This section asks which biaxial strain in the (100) plane gives Si3Ge (P-4m2) a volume per atom of 22.2 Å³, within 0.1 Å³, and answers it with PBE calculations in VASP. Calculations can be done at -3, -1.5, 0, +1.5 and +3 % and at no other setting.

At 0 %, the first run gives 21.1 Å³. It is known that stretching a crystal usually gives it more volume. With the current value too low, the search continues at +3 %, which yields 22.2 Å³. The result lies close enough to 22.2 Å³, so the search stops after two runs.